For TaMo3Se8 (P-6m2), the biaxial strain in the (0001) plane is sought at which the density equals 7.687 g/cm³ to within 0.020 g/cm³. The calculations employ PBE+D3(BJ) and were run in GPAW. Calculations can be carried out only at the following settings: -1.6, -0.8, 0, +0.8 and +1.6 %.

The initial run was made at -1.6 % and produced 7.787 g/cm³.
Because stretching a crystal usually lowers its density, a value that is too high indicates which side of the range to pursue. The run at -0.8 % was chosen on that basis and yields 7.687 g/cm³.
The search is therefore complete, having required two runs in total.